## Searching crystals that contain lead for a chosen minimum direct gap

Which of 9 crystals that contain lead had a minimum direct gap of 1.863 eV, within 0.070 eV? The minimum direct gap was calculated for one candidate at a time with revPBE in FLEUR MaX-R8.1. The atomic positions and cells came from an earlier relaxation with PBE. The table gives the mean atomic mass of each candidate, known in advance.

\begin{tabular}{lrr}
\hline
candidate & structure & mean atomic mass (u) \\
\hline
Pb2TeSe & P3m1 & 155.24 \\
PbZrO3 & cubic perovskite & 69.28 \\
Pb2ClOF & Cmme & 96.97 \\
ZrSnPb2O6 & P4/mmm & 72.03 \\
PbS & rock salt & 119.63 \\
Pb2TeS & R-3m & 143.51 \\
CsPbBr3 & cubic perovskite & 115.96 \\
TiSnPb2O6 & Pmm2 & 67.70 \\
HfTiPb2O6 & Pmm2 & 73.68 \\
\hline
\end{tabular}

This rule held for crystals that contain lead in earlier results: those with a higher mean atomic mass mostly had a smaller minimum direct gap. It shaped the order of the search. The search began with Pb2TeSe, which gave 1.176 eV. With the result too low, the next pick was PbS, whose mean atomic mass was lower at 119.63 u. It gave 0.553 eV. Contrary to the rule of thumb, PbS took the value further from the target. The mean atomic mass alone did not decide the outcome, and the search continued. With the result too low, the next pick was TiSnPb2O6, whose mean atomic mass was lower at 67.70 u. It gave 1.926 eV. That was close enough to 1.863 eV, so this crystal was the one the search had been looking for. It took three runs.